At which biaxial strain in the (001) plane does MnCdPI (Cm) reach an in-plane stress of −0.4 GPa, within 0.1 GPa? LDA calculations in CP2K answer this. Runs can be made at -2, -1, +1 and +2 % only.

The first run, at +1 %, gives 0.2 GPa.

So far the value is too high, and more stretching needs more tensile stress. This points to −1 %, giving −0.4 GPa.

The result is close enough to −0.4 GPa, so the search is complete after two runs.